Determination of the pressure at which In2TeS (Ima2) attains a given change in volume per atom

The question to be answered is at which pressure the change in volume per atom of In2TeS (Ima2) reaches -10.2 %, within 0.4 %. It is answered by calculations with PBE in CP2K. Calculations can be carried out at the following settings only: 1, 2, 3 and 4 GPa.

The first run, at 1 GPa, gives -4.2 %. A result that is too high was obtained at the extreme setting used first. Hence only the settings on the remaining side need be considered. With 2 GPa, the value -7.6 % is found. If the last two points are joined by a straight line, the target is met at roughly 2.8 GPa. At 3 GPa, the nearest setting that can be used, the result is -10.5 %. The result agrees with the target within the tolerance, so the search is stopped after three runs.